Suppose we need the minimum direct gap of Si3Ge3N8 (R3) to be 3.28 eV, within 0.01 eV. We find the biaxial strain in the (0001) plane that achieves this by calculating with PBE+D3(BJ) in CP2K 2026.2 at one setting after another. The structures themselves come from an earlier relaxation with PBEsol, not from the method used for the properties. Runs were not possible at arbitrary settings. We could use -3.6, -2.4, -1.2 and 0 % and no others.

The first run, at 0 %, gives 3.03 eV. With the starting setting at one extreme and its result too low, the remaining options all lay in one direction. Following that direction, -1.2 % was run next and gave 3.19 eV. A linear estimate from the last two runs puts the target at roughly -1.9 %. The nearest setting available is -2.4 %, and the run there yields 3.28 eV. That is close enough to the target of 3.28 eV, and no further runs were needed. In total the search took three runs.

To see the runs side by side, the table below gives each of them in the order it was carried out.

| strain (%) | minimum direct gap (eV) |
|---|---|
| 0 | 3.03 |
| -1.2 | 3.19 |
| -2.4 | 3.28 |